Calculations with PBE in VASP are used to find the pressure at which the volume per atom of YTaO4 (P2/c) matches 12.61 Å³, with a tolerance of 0.03 Å³. Runs were possible at 0, 2.5, 5 and 7.5 GPa only, and the discussion below is confined to these settings.

A first run is made at 2.5 GPa, yielding 12.36 Å³.

At 0 GPa, the calculation gives 12.60 Å³. This setting was selected because the preceding value was too low and because pressure lowers the volume per atom. The deviation from the target is within the tolerance. The search is accordingly complete after two runs.